## Which pressure yields the wanted mean nearest-neighbour distance in CdCu2SnTe4 (I-42m)

The goal is the pressure at which CdCu2SnTe4 (I-42m) has a mean nearest-neighbour distance of 2.6051 Å, to within 0.0010 Å. Each run uses PET-OMAD-S in UPET 0.3.1. The available settings are 0, 0.5, 1 and 1.5 GPa. No others can be computed.

At 0 GPa, the result is 2.6220 Å. The result is too high, and pressure usually brings the atoms closer together. So 0.5 GPa is the next setting. It yields 2.6132 Å. A straight line through the last two runs reaches the target near 0.96 GPa. The nearest available setting is 1 GPa, which gives 2.6047 Å. This is within the tolerance. The search ends.